# Finding a crystal with a chosen longitudinal speed of sound among crystals with the cubic Laves structure

In this example we had 15 crystals with the cubic Laves structure and wanted to find one with a longitudinal speed of sound of 5.264 km/s, within 0.100 km/s. We calculated the longitudinal speed of sound with PET-OMat-S in UPET, one candidate at a time. For every candidate, the mean atomic mass was known in advance. It is given in the table below.

<table>
<tr><th>candidate</th><th>mean atomic mass (u)</th></tr>
<tr><td>ZrAl2</td><td>48</td></tr>
<tr><td>ZrMo2</td><td>94</td></tr>
<tr><td>ZrCd2</td><td>105</td></tr>
<tr><td>HfCo2</td><td>99</td></tr>
<tr><td>NbCo2</td><td>70</td></tr>
<tr><td>YAl2</td><td>48</td></tr>
<tr><td>LuAl2</td><td>76</td></tr>
<tr><td>TaNb2</td><td>122</td></tr>
<tr><td>SrPd2</td><td>100</td></tr>
<tr><td>HfAl2</td><td>77</td></tr>
<tr><td>CaGa2</td><td>60</td></tr>
<tr><td>ScCo2</td><td>54</td></tr>
<tr><td>KBi2</td><td>152</td></tr>
<tr><td>HfNi2</td><td>99</td></tr>
<tr><td>NaNi2</td><td>47</td></tr>
</table>

Our choice was guided by earlier results for crystals with the cubic Laves structure. In those, a higher mean atomic mass had mostly come with a lower longitudinal speed of sound. We started with SrPd2. Its longitudinal speed of sound was 3.855 km/s. We were below the target. Following the rule of thumb, we tried CaGa2, whose mean atomic mass of 60 u is lower. The result was 4.414 km/s. This was too low, so next we chose a crystal with a lower mean atomic mass: NaNi2, whose mean atomic mass is 47 u. It gave 5.223 km/s. That was close enough, and we had found the crystal we were after.